Here we search for the strain along [001] under uniaxial stress that gives InP (zinc blende) a band gap of 0.497 eV, within 0.005 eV, using PBEsol in Quantum ESPRESSO. The choice is limited to 0, +0.8, +1.6 and +2.4 %, the only settings at which runs can be made.

The search begins at 0 %, which gives 0.558 eV. The first result, taken at an end of the range, was too high. That leaves settings on one side only, so we go on with +0.8 %, which yields 0.527 eV. A linear estimate from the last two runs points to about +1.57 %, so we run at +1.6 %, the closest setting, and get 0.496 eV. This is within the tolerance, so the search stops here.